Calculations at the r2SCAN level in VASP are used here to find, one by one, which of 13 crystals that contain niobium has a formation energy of −3.22 eV/atom, within 0.10 eV/atom.

Listed here is mean nearest-neighbour distance for the candidates, as found in earlier calculations.

```
candidate    structure  mean nearest-neighbour distance (Å)
Sr3HfTaNbO9       Amm2                               2.1822
Ti2NbN3           Immm                               2.1219
Nb2AsN              Pc                               2.2186
Ta3Nb3GaPt         R-3                               2.6343
LuNb2AlO8           Cm                               1.9118
ZrHf4NbN6         P3m1                               2.2363
ScNbSi2O8        I-4m2                               1.6984
Nb2Mo3            C2/m                               2.7175
Zr2HfNbO8           Cm                               2.0521
TaNb5As3P3          Cm                               2.5607
YNb5VSn6          Cmm2                               2.8968
TaNb2W3           C2/m                               2.7522
TaNbW2S8            Pm                               2.3920
```

Guiding the choice is a rule from earlier results for crystals that contain niobium: a larger mean nearest-neighbour distance mostly comes with a higher formation energy.

For the first candidate, TaNb2W3, the formation energy comes out at −0.07 eV/atom.

Since the result is too high, LuNb2AlO8 is chosen next for its smaller mean nearest-neighbour distance of 1.9118 Å, and it gives −3.20 eV/atom.

This crystal is the one that was looked for, and the search ends here.